Among 10 crystals of four elements, one is sought whose band gap equals 0.564 eV within 0.100 eV. The candidates are calculated one after the other with mBJ in VASP. Prior to the calculations, each crystal structure had been relaxed with PBEsol. The following table gives the mean atomic mass of all candidates, as known beforehand.

```
candidate          mean atomic mass (u)
HgPb3Te3Se (Amm2)                 160.5
MgZnGe2O6 (Cm)                     33.1
MgZn4Cd3O8 (R-3m)                  46.9
CdCuGeO4 (Pmc2_1)                  44.7
Ga2CuAgSe4 (I-4)                   78.3
Sr2ZrHfO6 (Fm-3m)                  54.1
ZrSiN2O (Cm)                       32.7
CdPbSeS (P3m1)                    107.7
Lu4MgHgS8 (F-43m)                  84.4
HfSnPb2O6 (I4mm)                   80.8
```

The choice is guided by earlier results for crystals of four elements: where the mean atomic mass is higher, the band gap mostly takes a smaller value.

For Lu4MgHgS8, the first candidate, the calculation gives 2.083 eV.

The result lies above the target. The next choice is therefore CdPbSeS, whose mean atomic mass of 107.7 u is higher. Its result is 1.935 eV.

As the value exceeds the target, the next candidate should have a higher mean atomic mass. This is HgPb3Te3Se, at 160.5 u, which gives 0.378 eV.

Since the required mean atomic mass should lie between 107.7 u and 160.5 u, as the results and the guiding rule indicate, and since no untried candidate has a mean atomic mass in that interval, the search closes without a result. The closest value found was HgPb3Te3Se's, 0.378 eV.